Question: which of 12 crystals of space group R3m has a band gap of 1.4 eV, within 0.2 eV? The band gap is calculated with MS2 in GPAW 26.7.0, one candidate at a time.

Below, the mean atomic mass of each candidate, known in advance.

```
candidate	mean atomic mass (u)
AlInP2	51
Hg2TeSe	152
KNbSe3	74
CuAgCl2	61
KNbS3	46
RbClO3	34
B2PN	17
KClO3	25
Ni2Cu3AgSn2	82
GaInSb2	107
Al2AsP	40
Zn2TeSe	84
```

For crystals of space group R3m, earlier results suggest that the band gap is mostly smaller where the mean atomic mass is higher, so the choice follows the mean atomic mass.

First up is KNbS3, at 0.6 eV. To go up, the next choice is RbClO3, whose mean atomic mass of 34 u is lower. It gives 5.7 eV. A straight line through the two latest results reaches the target at a mean atomic mass of about 44 u. Next is Al2AsP, the closest left at 40 u, giving 1.7 eV. Outcome: none. By the search rule and the results so far, the mean atomic mass should lie between 40 u and 46 u. No remaining candidate has a mean atomic mass in that interval. The nearest value came from Al2AsP (1.7 eV).